## Which strain along [001] under uniaxial stress gives the target mean nearest-neighbour distance in Fe2Ni3PdPt2 (Pmm2)

Aim: find the strain along [001] under uniaxial stress at which Fe2Ni3PdPt2 (Pmm2) has a mean nearest-neighbour distance of 2.5299 Å, within 0.0010 Å. Method: EAM, run in LAMMPS. The choice is restricted to -4.5, -3, -1.5 and 0 %.

A first run is made at 0 %. It gives 2.5536 Å. So far the result is too high. It is known that stretching a crystal usually moves its atoms apart. The search therefore moves to -3 %, which gives 2.5388 Å. A straight line through the last two runs reaches the target at about -4.8 %. The nearest available setting, -4.5 %, gives 2.5302 Å. This lies close enough to the target of 2.5299 Å, and the search stops after three runs.

Each run is listed below in the order it was done.

| strain (%) | mean nearest-neighbour distance (Å) |
|---|---|
| 0 | 2.5536 |
| -3 | 2.5388 |
| -4.5 | 2.5302 |